Finding the strain along [0001] under uniaxial stress that gives B2SbAs (R3m) a chosen band gap

The question here is at which strain along [0001] under uniaxial stress the band gap of B2SbAs (R3m) reaches 0.658 eV, within 0.006 eV. We answer it with PBEsol calculations in GPAW 26.7.0. Keep in mind that runs are possible only at -2, -1, 0, +1 and +2 %, and at no other setting.

A first run at 0 % gives 0.617 eV. The value is below the target, and one point doesn't show us the direction. A second run at +2 % gives 0.537 eV. A straight line through the two most recent points crosses the target at about -1.0 %. Running at the nearest setting, -1 %, gives 0.643 eV. The direction was right, the step was too small. So we continue to -2 % and get 0.658 eV. That is within the tolerance, and the search stops after four runs.